The search ran over 11 films that contain oxygen, looking for an ionisation energy of 7.672 eV within 0.080 eV. Candidates were calculated one after another with PBE in VASP 6.6.1.

Earlier calculations had already given us the mean nearest-neighbour distance of all the candidates. They are listed here.

| candidate | crystal structure | film | mean nearest-neighbour distance (Å) |
|---|---|---|---|
| ZnSnO3(10-11) | R-3 | 8.9 Å | 2.0097 |
| NiAs2O6(11-20) | P-31m | 7.3 Å | 1.8204 |
| SrSb2O6(11-20) | P-31m | 5.4 Å | 1.9927 |
| Zn2CdO3(010) | Imm2 | 20.4 Å | 2.0137 |
| ZrHfO4(100) | I-4m2 | 6.0 Å | 1.9945 |
| HfSiO4(110) | I4_1/amd | 9.4 Å | 1.7265 |
| LuNbO4(001) | P2_1 | 10.7 Å | 2.0075 |
| SrZrO3(100) | Pnma | 8.8 Å | 2.1300 |
| La2O3(0001) | P-3m1 | 6.2 Å | 2.4326 |
| LaTi2TaO8(100) | I-4m2 | 7.1 Å | 1.8769 |
| ZrO2(001) | – | 14 Å, O at the surface | 2.0843 |

Earlier work on films that contain oxygen had shown that a larger mean nearest-neighbour distance mostly meant a lower ionisation energy, so we chose accordingly.

We picked Zn2CdO3(010) to start with, and it came out at 6.064 eV. To bring the value up, the next pick had a smaller mean nearest-neighbour distance. It was HfSiO4(110), whose mean nearest-neighbour distance was 1.7265 Å, and the result was 7.875 eV. The linear estimate from the last two results gave a mean nearest-neighbour distance of about 1.7587 Å for the target. Nearest among the rest was NiAs2O6(11-20), at 1.8204 Å, with a result of 6.910 eV. The search came up empty. What we had computed, together with the rule behind the search, put the wanted mean nearest-neighbour distance between 1.7265 Å and 1.8204 Å. When we went through the candidates not yet tried, none of them had a mean nearest-neighbour distance in that interval. Our closest result was 7.875 eV, for HfSiO4(110).